**Setting the longitudinal speed of sound of GaCuO2 (R-3m) by varying the share of Ga replaced by In**

The longitudinal speed of sound of GaCuO2 (R-3m) depends on the share of Ga replaced by In. Runs with PET-OMAD-S in UPET 0.3.1 are used to find where it comes to 6.121 km/s, within 0.040 km/s. Runs can only be done at 0, 33.3, 66.7 and 100 %. Nothing in between is available.

We start at 100 % and obtain 5.232 km/s. Run 1 was at an end of the available range. The value was too low. The search continues on the one remaining side. Setting 66.7 % gives 5.623 km/s. Joining the last two results by a straight line gives about 24 % for the target. At 33.3 %, the nearest setting, the result is 5.900 km/s. The linear estimate from the last two runs puts the target near 7 %. We run at 0 %, the closest setting, and obtain 6.130 km/s. This lies within the tolerance, and the search ends.